Which of 9 crystals of three elements has a mean nearest-neighbour distance of 2.435 Å, within 0.009 Å? We calculated the mean nearest-neighbour distance one candidate at a time with LDA in VASP.

The table gives the known mean atomic mass of every candidate.

```
candidate          mean atomic mass (u)
Ni2Cu11Ag3 (P3m1)                 71.25
Y3InN4 (Pm-3m)                    54.70
MoSeS (R3m)                       68.99
Cu2ICl (R-3m)                     72.36
InAlN2 (Pmc2_1)                   42.45
Ga5As4P (I-4)                     67.93
Ca4SiI4 (P-43m)                   77.33
AlIn3P4 (P-43m)                   61.92
TiCoCu2 (P4mm)                    58.47
```

In earlier results for crystals of three elements, the mean nearest-neighbour distance was mostly larger where the mean atomic mass was higher. The search uses this as a guide.

A first calculation for Ni2Cu11Ag3 yields a mean nearest-neighbour distance of 2.495 Å. Too high, so a lower mean atomic mass was needed next. MoSeS, with a mean atomic mass of 68.99 u, yields 2.427 Å. That is close enough to the target, 2.435 Å, and the search ends with this crystal after two runs.